Using Stillinger-Weber in LAMMPS, we look for the share of Zn replaced by Cd that brings the volume per atom of Zn4SeS3 (Amm2) to 21.741 Å³, within 0.200 Å³. Runs are available at 0, 25, 50, 75 and 100 % and at no other setting, so the answer must be one of these.

We start with 75 % and obtain 24.291 Å³. That is too high, and one run does not show which way to go, so we try 100 %. It gives 25.525 Å³. A straight line through the last two runs reaches the target at about 23 %. The nearest available setting is 25 %, which gives 21.814 Å³. With this value inside the tolerance, the search is complete after three runs.